The aim here is to find the strain along [001] under uniaxial stress for which Mg2AlGaIn2O8 (Pm) has a band gap of 1.96 eV, within 0.01 eV, using LDA calculations in CP2K. The geometries were taken from a preceding relaxation with PBE. Runs are limited to 0, +1, +2 and +3 %, and no intermediate settings are available.

We begin at +1 %, which gives 1.93 eV. The value falls short of the target. Since one run alone does not indicate the direction, we try 0 % next and obtain 1.96 eV. This agrees with the target of 1.96 eV within the tolerance, and the search ends after two runs.